The aim was to find the biaxial strain in the (001) plane at which the band gap of ZrAl2O5 (Cmcm) reached 5.405 eV within 0.008 eV. This was determined from LAK calculations in VASP 6.6.1. All crystal structures had been relaxed with r2SCAN before these calculations. The grid of settings comprised 0, +1, +2 and +3 % only.

The search began at +1 %, where the value was 5.367 eV. The result fell short of the target. With only one point available, the direction of change was unknown, and a further run at +3 % gave 5.249 eV. A straight line through the last two runs reached the target at about +0.4 %. The nearest available setting was 0 %, which gave 5.406 eV. This lay close enough to the target of 5.405 eV, and the search stopped after three runs.